**Thickness of a film with (110) faces as a control on the minimum direct gap of Mg4ZnO5 (I4/m)**

The task was to find the thickness of a film with (110) faces that brought the minimum direct gap of Mg4ZnO5 (I4/m) to 2.86 eV, within 0.01 eV. Calculations were done with PBE in CP2K. Structural relaxation had been done separately, with PBEsol. Runs were possible only at 4.7, 9.4, 14.2 and 18.9 Å.

Starting at 4.7 Å, we obtained 2.15 eV. With the first run at one end of the range and its value too low, the remaining settings all lay on one side. We ran 14.2 Å next and obtained 2.86 eV. It was within the tolerance, so the search stopped there.